At what pressure does NbAu2 (P6/mmm) reach a mean nearest-neighbour distance of 2.660 Å, to within 0.003 Å? Calculations with HSE06 in the unnamed code can settle this. The settings available are 0, 4, 8 and 12 GPa. No other values can be run.

The run at 12 GPa is the starting point, and it yields 2.654 Å.
The value so far is too low. Since pressure usually brings the atoms closer together, the next setting to try is 4 GPa, and that gives 2.684 Å.
The target now lies between the results at 4 GPa and 12 GPa, so the next run is at 8 GPa, in between. It gives 2.668 Å.
This is a case where the available settings are simply too coarse. The results for the neighbours 8 GPa and 12 GPa bracket 2.660 Å, but neither is within tolerance. The nearest is 12 GPa, at 2.654 Å. A straight-line interpolation between the two suggests about 10.3 GPa.